The maximum zone-centre phonon frequency without LO shift of crystals of space group P-4m2: locating a crystal with a wanted value

Here it is shown how one of 9 crystals of space group P-4m2 can be found with a maximum zone-centre phonon frequency without LO shift within 10.00 cm⁻¹ of 415.25 cm⁻¹. Each calculation is made with PBEsol in the unnamed code and covers a single candidate.

Before the search is started, the known values of volume per atom for the candidates are listed, taken from earlier calculations.

```
candidate   volume per atom (Å³)
Ni2SbBr                     19.8
Zn3HgS4                     20.6
Al3CuP2S2                   19.2
ZnCuS2                      18.0
YTaO4                       11.2
Sr2CdSe2F2                  21.7
Al3CuP2Se2                  20.9
Bi2SeCl2O                   22.5
YNbO4                       11.3
```

From earlier results it is known that, for crystals of space group P-4m2, the maximum zone-centre phonon frequency without LO shift is mostly lower when the volume per atom is larger. This rule, which is limited to crystals of space group P-4m2, is followed here. To begin with, the maximum zone-centre phonon frequency without LO shift of Al3CuP2S2 is calculated. It is 476.65 cm⁻¹. The result lies above the target. For this reason Al3CuP2Se2 is taken next, as its volume per atom is larger (20.9 Å³). A value of 444.64 cm⁻¹ is obtained. If a straight line is drawn through the last two results, the target is expected at a volume per atom of about 22.5 Å³. The closest candidate left is Bi2SeCl2O (22.5 Å³), for which 248.57 cm⁻¹ is obtained. A smaller volume per atom should bring the value up, so Sr2CdSe2F2 is chosen, with 21.7 Å³. Its result is 299.38 cm⁻¹. The search ends without a match. From the results obtained so far and the rule used to guide the search, the wanted crystal is expected to have a volume per atom between 20.9 Å³ and 21.7 Å³, but none of the untried candidates falls in that range. The closest result, 444.64 cm⁻¹, was obtained for Al3CuP2Se2.